The change in volume per atom of beryllium-doped crystals: a search for a target value

Calculations with PET-OMAD-S in UPET 0.3.1 are used to search 10 beryllium-doped crystals. The target is a change in volume per atom of -1.824 %, with a tolerance of 0.060 %. One candidate is calculated at a time. We begin with known results. Earlier calculations provide the distance to the site's neighbours of each candidate, as listed below.

```
candidate  crystal structure                      defect  mean distance to neighbours (Å)
GaAs             zinc blende  Be-doped, cell of 32 atoms                             2.27
LiZrAlPd               F-43m  Be-doped, cell of 32 atoms                             2.67
Al3SbAs2                Imm2  Be-doped, cell of 30 atoms                             2.33
Ru                       hcp  Be-doped, cell of 36 atoms                             2.65
Ge                   diamond  Be-doped, cell of 32 atoms                             2.23
Al4BSbAs4                 Cm  Be-doped, cell of 30 atoms                             2.36
Al7As5P2                 R3m  Be-doped, cell of 42 atoms                             2.26
MgGeAs2                I-42d  Be-doped, cell of 40 atoms                             2.32
Pt                       fcc  Be-doped, cell of 36 atoms                             2.70
AlBAs2                  P3m1  Be-doped, cell of 36 atoms                             2.21
```

Among beryllium-doped crystals, a larger distance to the site's neighbours mostly goes with a larger change in volume per atom. We use this to guide the search.

We begin with Be-doped LiZrAlPd. The result is -0.471 %. The value is too high. A smaller distance to the site's neighbours is called for, so Be-doped GaAs comes next (2.27 Å). The result is -1.782 %. The result matches the target of -1.824 %. This crystal is the one sought.